Search for the pressure that brings the band gap of WMoTe4 (Cm) to 0.54 eV, within 0.02 eV. The values are calculated with PBE+D3(BJ) in GPAW 26.7.0. The calculations can be done at 0, 1, 2, 3 and 4 GPa and at no other setting.

First run: 0 GPa, giving 0.70 eV. The first run used a setting at one end of the range. Its result was too high. Only settings on one side remain. The next run uses 1 GPa and gives 0.63 eV.

By a linear estimate the target lies near 2.3 GPa. The nearest setting available is 2 GPa. Result: 0.57 eV. Go further in the same direction. At 3 GPa, the result is 0.49 eV. Neighbouring settings 2 GPa and 3 GPa bracket the target 0.54 eV. Both results miss the tolerance. So no available setting works. The nearest result belongs to 2 GPa: 0.57 eV. Interpolating linearly gives about 2.4 GPa.

All runs are collected below. They appear in the order in which they were made.

```
pressure (GPa)  band gap (eV)
0                        0.70
1                        0.63
2                        0.57
3                        0.49
```